Selection of a crystal with a prescribed band gap from crystals of three elements

Calculations with LDA in VASP are used to find, among 11 crystals of three elements, one whose band gap equals 0.786 eV within 0.100 eV. One candidate is calculated at a time. Prior to these calculations, all structures had been relaxed using HSE06+D3.

The candidates and their known mean atomic mass are as follows.

\begin{tabular}{lrr}
\hline
candidate & structure & mean atomic mass (u) \\
\hline
H11C16N3 & P-1 & 8.2 \\
InGeTe3 & R-3 & 114.0 \\
NbBr2O & C2 & 67.2 \\
H6C8O & P2\_1 & 7.9 \\
Zr3HfSe12 & Cm & 87.5 \\
Sn4TeS7 & P3m1 & 68.9 \\
TeH6C8 & P2\_1 & 15.3 \\
ZrHf3Se12 & Cm & 98.4 \\
CaCl2O4 & Ccce & 25.0 \\
H4C8N & P-1 & 8.8 \\
FeC5O5 & C2/c & 17.8 \\
\hline
\end{tabular}

In earlier results for crystals of three elements, the band gap was mostly smaller when the mean atomic mass was higher. This tendency is used to select among the candidates.

Calculated first, H11C16N3 has a band gap of 1.828 eV. The value is above the target. Next comes a crystal with a higher mean atomic mass: NbBr2O, at 67.2 u. Its result is 0.811 eV. This crystal is the one that was sought, and the search ends here.